**Volume per atom of In2Pt (antifluorite) as a function of pressure**

This search looks for the pressure at which the volume per atom of In2Pt (antifluorite) comes to 21.802 Å³, to within 0.050 Å³. SevenNet-0 calculations, run in SevenNet. The available settings are 0, 1, 2, 3 and 4 GPa, and no others can be run.

The starting run, at 0 GPa, yields 22.746 Å³.

Current result: too high. Because pressure lowers the volume per atom, 1 GPa is the setting to try next. The run gives 22.497 Å³.

Straight-line estimate: 3.8 GPa. Next run at 4 GPa, the nearest available, returns 21.827 Å³.

The target is met within tolerance after three runs. No further runs.